## Progress on finding a wanted band gap among crystals of space group Cm

This report follows a search among 10 crystals of space group Cm. The target is a band gap of 1.58 eV within 0.10 eV, and we calculate each candidate with r2SCAN in VASP. We relax the crystal structures with PBEsol before these calculations.

We already know the mean atomic mass of all candidates, as the following table shows.

| candidate | mean atomic mass (u) |
|---|---|
| CdHg2S3 | 101.6 |
| AlGa2N3 | 34.7 |
| MgZn4O5 | 36.6 |
| Si3Ge3Pb2 | 89.6 |
| Co4Ni2Ru | 64.9 |
| TaNb2AsP2 | 83.9 |
| MgZn2Cd2O5 | 46.0 |
| TaNb2N3 | 68.1 |
| Ga2In4Sb2AsP3 | 84.2 |
| La3YO6 | 60.2 |

Earlier results for crystals of space group Cm show that those with a higher mean atomic mass mostly have a smaller band gap, and this guides the choice. For MgZn2Cd2O5, the first candidate, we get 0.91 eV. We are below the target and move to a lower mean atomic mass: MgZn4O5, at 36.6 u, yields 1.59 eV. With 1.59 eV, MgZn4O5 reaches the target of 1.58 eV. The search takes two runs.